How the biaxial strain in the (0001) plane sets the volume per atom of In4AuPt (R-3m)

The question is simple: for which biaxial strain in the (0001) plane does the volume per atom of In4AuPt (R-3m) come to 22.808 Å³, within a margin of 0.020 Å³? Calculations with PBEsol in VASP supply the answer. Only certain settings are open to the calculations here, namely 0, +0.75, +1.5 and +2.25 %.

At 0 %, the starting point, the result is 22.332 Å³. So far the value is too low. Since stretching a crystal usually gives it more volume, the next setting to try is +1.5 %, which gives 22.642 Å³. Drawing a straight line through the two most recent results puts the target near +2.30 %. We run at +2.25 %, the closest setting on offer, and get 22.813 Å³. The result is within the tolerance, so the search finishes after three runs.